Target volume per atom of MnCuSb (I-4m2): search over biaxial strain in the (110) plane

Calculations with PBEsol in GPAW were used to determine the biaxial strain in the (110) plane at which the volume per atom of MnCuSb (I-4m2) reaches 18.104 Å³, within 0.020 Å³. No settings other than 0, +0.75, +1.5 and +2.25 % were considered in the calculations.

At 0 %, the first run yields 17.797 Å³. The next run used +1.5 %, which gave 18.002 Å³. This setting was chosen on the side indicated by physics, since stretching a crystal usually gives it more volume and the preceding value was too low. A linear estimate through the last two results gives about +2.25 %. The closest available setting, +2.25 %, is used next and yields 18.115 Å³. The deviation from the target is within the tolerance. The search was therefore closed.